# Target volume per atom of TaMnAlCo (F-43m) and the corresponding strain along [110] under uniaxial stress

Calculations with PBE in GPAW were used to find the strain along [110] under uniaxial stress at which TaMnAlCo (F-43m) attains a volume per atom of 13.26 Å³, within 0.01 Å³. Runs are restricted to the settings -0.75, 0, +0.75 and +1.5 %.

The first run, at 0 %, gave 13.16 Å³.

Because stretching a crystal usually gives it more volume, a value that is too low indicates on which side the next setting should lie. Accordingly, +1.5 % was tried, with a result of 13.26 Å³.

The target of 13.26 Å³ was thus met within the tolerance, and no further runs were made.